In this search, the setting that changes is the biaxial strain in the (0001) plane, and the goal is a volume per atom of 19.35 Å³ for WMoSe4 (P-6m2), within 0.05 Å³. All runs use GFN1-xTB in tblite 0.8.0. The calculations can only be carried out at a fixed set of settings, namely -1.6, -0.8, 0, +0.8 and +1.6 %.

At −0.8 %, the starting point, the result is 19.08 Å³. The value so far is too low. Since stretching a crystal usually gives it more volume, the next setting to try is 0 %, on the side this points to. It gives 19.35 Å³. With 19.35 Å³ at 0 %, the 19.35 Å³ target is met after two runs.